You wanted to know what pressure brings the effective hole mass of BaO2 (I4/mmm) to 2.80 mₑ, give or take 0.01 mₑ. I ran PBE+D3(BJ) calculations in CP2K to find out. The structures had already been relaxed with PBEsol before any of these calculations. We can run at 0, 2.5, 5, 7.5 and 10 GPa, but not at anything in between or beyond those.

I started at 0 GPa, which gave 2.89 mₑ.

The first run used a setting at one end of the range, and its result was too high. That leaves only the settings on one side, so I tried 5 GPa next, which gave 2.80 mₑ. That falls within the tolerance, so no further runs were needed.